Solution: choosing the biaxial strain in the (001) plane that gives Zr2HfNbO8 (P-4m2) its wanted volume per atom

Using PBE in VASP 6.6.1, runs at several settings of biaxial strain in the (001) plane are made until the volume per atom of Zr2HfNbO8 (P-4m2) lies within 0.030 Å³ of 11.032 Å³. Results can be obtained for -1.5, -0.75, 0, +0.75 and +1.5 %, and for no other settings.

Run one is made at +0.75 % and gives 11.393 Å³.
Known from physics: stretching a crystal usually gives it more volume. With the current value too high, the search moves to 0 % and obtains 11.262 Å³.
Next comes −1.5 %, the available setting nearest to −1.32 %, where a straight line through the last two runs reaches the target. It gives 11.013 Å³.
Here the result meets the target of 11.032 Å³ within the tolerance, and the search is finished.